The question is which of 14 crystals that contain sulfur has a mean nearest-neighbour distance of 2.9285 Å, within 0.0200 Å. The mean nearest-neighbour distance is calculated for one candidate at a time with rev-vdW-DF2 in CP2K 2026.2.

Known in advance, the mean atomic mass of the candidates is shown below.

```
candidate   structure  mean atomic mass (u)
CdHg5S6          P31m                   109
Cd2SeS          P-4m2                    84
ReMoSe2S2          Cm                    84
HfSn3S8         P-3m1                    66
PbS          P6_3/mmc                   120
TaMoTe2S2        P3m1                    99
Sn4PbTe4S      I4/mmm                   122
Zn3TeSeS         Imm2                    72
NbMoS4          P-6m2                    53
Bi2TeS2          R-3m                   122
ZrReS4          P-6m2                    68
MoSnSe2S2         R3m                    73
Li2Ga2Se3S         C2                    53
ZrSnSe2S2          Pm                    72
```

Among crystals that contain sulfur, a higher mean atomic mass has mostly gone with a larger mean nearest-neighbour distance in earlier results. The choice of candidates follows this trend.

The search opens with HfSn3S8, which gives 2.5912 Å. The value lies below the target, so the search turns to a higher mean atomic mass and takes CdHg5S6, at 109 u. This gives 2.5807 Å. This does not follow the rule of thumb: CdHg5S6 lies further from the target than before, so more than the mean atomic mass is involved. The search continues. Since the result is below the target, the next candidate has a higher mean atomic mass. The choice is Sn4PbTe4S (122 u), which gives 3.1298 Å. From a linear estimate through the last two results, the target lies near a mean atomic mass of 117 u. The closest remaining candidate is PbS, at 120 u, which gives 2.9159 Å. Here the search stops, since this crystal meets the target within the tolerance.